Using LDA in SIESTA 5.4.2, we looked for the pressure at which the band gap of AlAgTe2 (I-42d) comes to 1.65 eV, allowing a deviation of 0.02 eV. Calculations are available only at 0, 1.5, 3 and 4.5 GPa, so the answer is limited to these settings.

At 0 GPa, the starting point, the result is 1.26 eV. With the first run at an extreme setting giving too low a value, there was only one way to go, and 1.5 GPa was run next, giving 1.39 eV.

A linear estimate from the last two runs points to about 4.5 GPa. We used 4.5 GPa, as near to this as possible, and found 1.64 eV. That is close enough to the target, 1.65 eV, and the search stops here after three runs.